### The minimum direct gap of Y2ScInN4 (P2/m) as a function of biaxial strain in the (001) plane

We seek the biaxial strain in the (001) plane for which the calculated minimum direct gap of Y2ScInN4 (P2/m) equals 1.09 eV within 0.01 eV. All runs use r2SCAN in VASP. Before these calculations, the structures had been relaxed with a different method, PBEsol. Calculations are available only at the following settings: -2.4, -1.6, -0.8 and 0 %.

A first calculation at -1.6 % gives 1.14 eV. This is too high. One run does not show which direction to take, so a second run is made at 0 %, giving 1.20 eV. A linear estimate gives about -2.93 %. The next run uses the nearest available setting, -2.4 %, and yields 1.09 eV. This meets the target of 1.09 eV within the tolerance. The search is complete.

In order of execution, the runs described above are as follows.

| strain (%) | minimum direct gap (eV) |
|---|---|
| -1.6 | 1.14 |
| 0 | 1.20 |
| -2.4 | 1.09 |